Searching among crystals that contain nickel for a crystal with a chosen density

Which of 10 crystals that contain nickel has a density of 4.52 g/cm³, to within 0.30 g/cm³? The density is calculated for one candidate after another with vdW-DF-cx in SIESTA. Known values of mean atomic mass for the candidates are collected below.

| candidate | structure | mean atomic mass (u) |
|---|---|---|
| CoNiRu | P3m1 | 72.9 |
| Co2Ni2SiGe3 | P1 | 60.2 |
| NbNiS4 | P-6m2 | 46.6 |
| Rb2Ni3S4 | Fmmm | 52.8 |
| Ni3Au3Sn2 | Amm2 | 125.6 |
| NiCu6Pt | P4/mmm | 79.4 |
| MnNiSb | half-Heusler | 78.5 |
| ScNiSb | half-Heusler | 75.1 |
| HfNiGe | half-Heusler | 103.3 |
| YNi2Si2 | I4/mmm | 52.5 |

Among crystals that contain nickel, a higher mean atomic mass has mostly gone with a higher density in earlier results, and the choice here follows this.

The search begins with Co2Ni2SiGe3, which gives 7.72 g/cm³. Since the result is above the target, NbNiS4 is chosen next for its lower mean atomic mass of 46.6 u. Its result is 4.43 g/cm³. That matches 4.52 g/cm³ closely enough, so the search stops after two runs.